Finding among crystals of three elements a crystal with a given effective hole mass

Which of 12 crystals of three elements has an effective hole mass of 0.796 mₑ, within 0.060 mₑ? The effective hole mass is calculated for one candidate at a time with PBE in GPAW. Earlier calculations provide the minimum direct gap for every candidate, as shown in the following table.

```
candidate	minimum direct gap (eV)
HfPtSi (half-Heusler)	2.117
HfTiO4 (Pnc2)	3.123
TaBiSe4 (I4_1/a)	0.467
BiSbSe3 (Pmc2_1)	0.788
CaPbO2 (P-6m2)	1.710
Mg3Te2Se (C222)	1.183
SiSnC2 (R3m)	2.123
CdSiP2 (I-42d)	1.415
Al4As3F3 (Cm)	1.879
SnSiO4 (P6_3)	3.039
NbCu3S4 (P-43m)	2.065
ScInO3 (R-3)	3.286
```

Among crystals of three elements, a larger minimum direct gap has mostly gone with a larger effective hole mass in earlier results. This trend guides the choice of candidates.

The first crystal to be calculated is SnSiO4, and the result is 3.057 mₑ.

Because the value is too high, the search turns to BiSbSe3, which has a smaller minimum direct gap (0.788 eV). The calculation gives 0.385 mₑ.

By a straight line through the two latest results, the target lies near a minimum direct gap of 1.134 eV. So next is Mg3Te2Se, at 1.183 eV: 0.522 mₑ.

From the last two points, a straight line predicts a minimum direct gap of roughly 1.973 eV. The nearest remaining crystal is NbCu3S4, with 2.065 eV. It yields 0.833 mₑ.

That meets the target of 0.796 mₑ within the tolerance, and the search stops after four runs.